This memo tracks a search on Al5BN6 (R3). The biaxial strain in the (0001) plane is varied until the minimum direct gap is 4.25 eV within 0.02 eV. All runs use PBE in ABINIT. The crystal structures were relaxed beforehand with PBEsol. The run grid is fixed at -0.5, 0, +0.5 and +1 %. Points between these settings cannot be run.

Run 1 at 0 % gives 4.40 eV. Above target. We try −0.5 % to learn which way to move. It gives 4.49 eV. The last two points, joined by a straight line, hit the target near +0.83 %. Next run: +1 %. Result: 4.21 eV. The results at 0 % and +1 % bracket the target. We run at +0.5 %. Result: 4.31 eV. The target 4.25 eV sits between the results for +0.5 % and +1 %. These settings are neighbours, and no setting lies between them. Neither result is within the tolerance. Best result: 4.21 eV, from +1 %. Estimated crossing point on a straight line: about +0.80 %.